Reaching a target Fermi velocity in MoN (NiAs type) by adjusting the shear strain between [1-100] and [11-20]

The question is at which shear strain between [1-100] and [11-20] the Fermi velocity of MoN (NiAs type) reaches 6.928 ×10⁵ m/s, within 0.020 ×10⁵ m/s. Calculations with PBEsol in VASP are used to answer it. Calculations are available only at 0, +2.25, +4.5 and +6.75 %.

At 0 %, the first calculation gives 7.085 ×10⁵ m/s. The first run used an extreme setting, and its value was too high. Only settings on one side therefore remain. The next run uses +4.5 %. It gives 6.934 ×10⁵ m/s. This lies within the tolerance of the target, and the search ends.